# Which of the crystals of three elements has the wanted maximum zone-centre phonon frequency without LO shift

Which of 11 crystals of three elements has a maximum zone-centre phonon frequency without LO shift of 234.9 cm⁻¹, within 20.0 cm⁻¹? We calculate the maximum zone-centre phonon frequency without LO shift one candidate at a time with rVV10 in VASP. Each candidate comes with a known mean atomic mass, listed below.

```
candidate	mean atomic mass (u)
CdPbSe2 (P4/mmm)	119
NbRuSb (half-Heusler)	105
PdSeS (Pca2_1)	72
SnPbO2 (P4mm)	89
Al2SbAs (R3m)	63
ScAlN2 (P4/mmm)	25
ZrTiS4 (P-3m1)	45
CdNiCl4 (C2/m)	52
ScSiSe3 (P-31m)	62
GeSb4Te7 (P-3m1)	121
TiMo3Se8 (P-6m2)	81
```

To choose candidates, we use a trend from earlier results: among crystals of three elements, a higher mean atomic mass mostly comes with a lower maximum zone-centre phonon frequency without LO shift.

1. A first calculation for ScSiSe3 yields 542.1 cm⁻¹.
2. We need a higher mean atomic mass and take GeSb4Te7, with 121 u. It returns 160.8 cm⁻¹.
3. A straight line through the last two results places the target at a mean atomic mass of about 110 u. Among the remaining candidates, NbRuSb comes nearest, with 105 u, and gives 216.8 cm⁻¹.

That matches the target 234.9 cm⁻¹ within the tolerance, and the search stops at this crystal after three runs.